A band gap of 2.06 eV, within 0.10 eV, was sought for Se2C (Pnma) by varying the pressure. All runs were performed with GLLB-SC in GPAW. Relaxation of the crystal structures had been carried out with HSE06+D3 before these calculations. Calculations can be performed only at the following settings: 0, 2, 4 and 8 GPa.

A first run was made at 0 GPa and gave 3.76 eV.
With the first run placed at the end of the range and its value found to be too high, the settings on one side were excluded. The calculation at 2 GPa followed and gave 2.67 eV.
By a linear estimate, the target is reached at about 3.1 GPa. The run at the nearest setting, 4 GPa, yielded 2.07 eV.
This lies within the tolerance, and the search was ended after three runs.